We search for the biaxial strain in the (001) plane that brings the density of AgMo7 (C2/m) to 10.24 g/cm³ within 0.02 g/cm³, using EAM in LAMMPS 22 Jul 2025. Runs are available at -1, 0, +1 and +2 % and at no other setting.

A first calculation at 0 % gives 10.13 g/cm³. It is known that stretching a crystal usually lowers its density. As the present result is too low, the search continues with -1 % and finds 10.25 g/cm³. The value is close enough to the target, so the search concludes after two runs.